The task is to find the biaxial strain in the (010) plane that brings the effective hole mass of Ti4Pb2O9F2 (C2/m) to 1.83 mₑ, within 0.05 mₑ. Each run is a calculation with optB88-vdW in CP2K. The crystal structures had been relaxed beforehand with r2SCAN. The choice of setting is limited. A run can be made at -2, -1, 0 and +1 % only.

The first run, at 0 %, gives 2.15 mₑ. So far the value is too high. To learn which way to go, we calculate at -1 % as well. This gives 1.84 mₑ. The target of 1.83 mₑ is thus met. The search required two runs.